**Search over biaxial strain in the (110) plane for a chosen volume per atom of TaNbRu2 (P4mm)**

Target: a volume per atom of 16.062 Å³ for TaNbRu2 (P4mm), within 0.020 Å³. Calculations with PBEsol in the unnamed code search over biaxial strain in the (110) plane. Only the settings 0, +1.5, +3 and +4.5 % are available for runs.

The first run, at 0 %, gives 15.569 Å³. Because stretching a crystal usually gives it more volume, a value that is too low points to +1.5 %. That setting gives 15.780 Å³. A linear estimate from the last two runs puts the target near +3.5 %. The closest setting, +3 %, yields 15.943 Å³. The last two runs, joined by a straight line, point to about +4.1 %. +4.5 % is the closest available and gives 16.066 Å³. That meets the target of 16.062 Å³ within tolerance. The search stops here, after four runs.